The question is at which pressure the volume per atom of SrAl2PbO6 (P4/mmm) reaches 10.48 Å³, within 0.04 Å³. I answered it with PBEsol calculations in VASP. Keep in mind that I can only compute at 0, 4, 8, 12 and 16 GPa.

First I tried 16 GPa. That gives 9.87 Å³. So far the value is too low. We know that pressure lowers the volume per atom, so the next setting I tried was 8 GPa. It gave 10.26 Å³. The straight line through the last two results hits the target around 3.5 GPa. The closest setting is 4 GPa, and that gives 10.48 Å³. Since this is within the tolerance, I ended the search here.